Finding a crystal with a given effective electron mass among crystals of two elements

Here is the question. Which of these 12 crystals of two elements has an effective electron mass of 0.362 mₑ, within 0.010 mₑ? We calculate the effective electron mass one candidate at a time, with PBEsol in Quantum ESPRESSO. We start from what earlier calculations give us. That is the band gap of every candidate, listed below.

```
candidate     structure  band gap (eV)
Si9Ge             I-4m2           0.41
K2O        antifluorite           1.91
HfO2             P3_121           4.57
MgF2               Pa-3           6.80
SiO2               Ima2           5.73
GeO2              Fd-3m           2.82
GaN         zinc blende           1.72
AlP            wurtzite           1.82
BaSe3           P-42_1m           0.93
SiSe2                C2           1.38
B2O3             P3_121           6.40
SiO2               Ama2           5.71
```

Here is a rule of thumb for crystals of two elements. When the band gap is larger, the effective electron mass is mostly larger, too. Earlier results support this, and we use it to choose.

The first candidate is B2O3. Its effective electron mass comes out at 1.623 mₑ. The result is too high, so the next band gap should be smaller. Si9Ge has 0.41 eV. It gives 0.258 mₑ. A linear estimate from the last two points says the band gap should be about 0.87 eV. The closest remaining candidate is BaSe3, with 0.93 eV. Its result is 0.358 mₑ. That result falls inside the tolerance. The search ends here with this crystal, after three runs.